Reaching a target mean nearest-neighbour distance for Ti3Co3SiGe2 (P-6) by adjusting the share of Ti replaced by Hf

Which share of Ti replaced by Hf gives Ti3Co3SiGe2 (P-6) a mean nearest-neighbour distance of 2.397 Å? We accept any result within 0.005 Å. To find out, we run PBEsol calculations in the unnamed code. Keep in mind that only a few settings are available. They are 0, 33.3, 66.7 and 100 %.

Our starting point is 66.7 %. There the calculation gives 2.454 Å. We are too high. A single run cannot show the right direction. The second run, at 0 %, gives 2.396 Å. We have hit the target within the tolerance. The search is over.